## Going through crystals of two elements to hit a chosen density of states near the Fermi level

Here we have 10 crystals of two elements, and we want the one whose density of states near the Fermi level is 0.31 states/eV per atom, within 0.04 states/eV per atom. We'll compute density of states near the Fermi level candidate by candidate with PW91 in PySCF. The atomic positions and cells were relaxed with r2SCAN first.

Here's the mean atomic mass of each candidate, which we already know:

```
candidate  structure  mean atomic mass (u)
AlRu       CsCl type                    64
VB2           P6/mmm                    24
NbB2          P6/mmm                    38
ZrB2          P6/mmm                    38
TaNb          P4/nmm                   137
NbAu          P4/nmm                   145
NbRu       CsCl type                    97
NbW           P4/nmm                   138
TiH2          rutile                    17
TiH2        fluorite                    17
```

So to pick the next candidate, we lean on what earlier results show for crystals of two elements: those with a higher mean atomic mass mostly have a higher density of states near the Fermi level.

We begin with NbRu and get a density of states near the Fermi level of 1.46 states/eV per atom. The value being too high, the search turns to TiH2 (rutile), which has a lower mean atomic mass (17 u). Its calculated value is 0.34 states/eV per atom. That matches the target of 0.31 states/eV per atom within the tolerance, so this crystal is the one we wanted.